We want to find the pressure that brings the density of KHf2InO6 (P4/mmm) to 7.712 g/cm³, with a tolerance of 0.020 g/cm³, using PET-MAD-S 1.6 calculations in UPET. We are restricted to the settings 0, 2.5, 5 and 7.5 GPa, and no other runs can be performed.

At 0 GPa, the starting point, the result is 7.436 g/cm³. So far the value is too low. Since pressure raises the density, the next setting should lie on the side that corrects this, and we therefore try 2.5 GPa, which gives 7.545 g/cm³.

A straight line through the last two runs reaches the target at about 6.3 GPa. The nearest available setting is 7.5 GPa, and it gives 7.752 g/cm³. Since the target falls between the values at 2.5 GPa and 7.5 GPa, we try 5 GPa, a setting in between, and obtain 7.650 g/cm³. The search therefore ends without a setting that satisfies the tolerance. Between the neighbouring settings 5 GPa and 7.5 GPa the result passes through the target of 7.712 g/cm³, but neither run lands close enough to it. The best we can offer is 7.5 GPa, with 7.752 g/cm³. Interpolating linearly between the two results, we would expect to reach the target at about 6.5 GPa.